Target: a uniaxial stress of -0.46 GPa (tolerance 0.09 GPa) for HfTeSe (P2/m), to be reached by adjusting the strain along [100] under uniaxial stress. Method MACE-MPA-0+D3(BJ), code MACE 0.3.16. Only the settings -2.4, -1.2, +1.2 and +2.4 % are available for runs.

The first run, at +2.4 %, gives 0.75 GPa.
Because more stretching needs more tensile stress, a value that is too high calls for a move toward +1.2 %. That run gives 0.39 GPa.
The last two results, joined by a straight line, reach the target at about -1.6 %. At -1.2 %, the nearest available setting, the result is -0.48 GPa.
This matches the target within tolerance. Three runs in total.